Using the unnamed code with PBE, we vary the pressure for W2CO (Cc) until its density comes to 15.323 g/cm³, within 0.020 g/cm³. The available runs cover 0, 2, 4 and 6 GPa and no other settings.

The first run, at 6 GPa, gives 15.651 g/cm³. Setting 2 GPa is tried next and gives 15.432 g/cm³. The choice follows from the last result being too high, since pressure raises the density. The straight line through the last two results meets the target at roughly 0.0 GPa. Running at the nearest setting, 0 GPa, gives 15.315 g/cm³. This is within the tolerance, so the search stops here.